## Share of Si replaced by C required for a given transverse speed of sound of Si (diamond)

The aim is to find the share of Si replaced by C at which Si (diamond) has a transverse speed of sound of 9.2 km/s, within 0.3 km/s. The transverse speed of sound is calculated with LDA in SIESTA 5.4.2. Runs are possible only at the following settings: 0, 62.5, 75 and 100 %.

A first calculation at 62.5 % gives 8.3 km/s. The value is too low. With a single run the direction is unknown, so a second run follows at 75 %, giving 9.0 km/s. The value is within the tolerance. The search ends.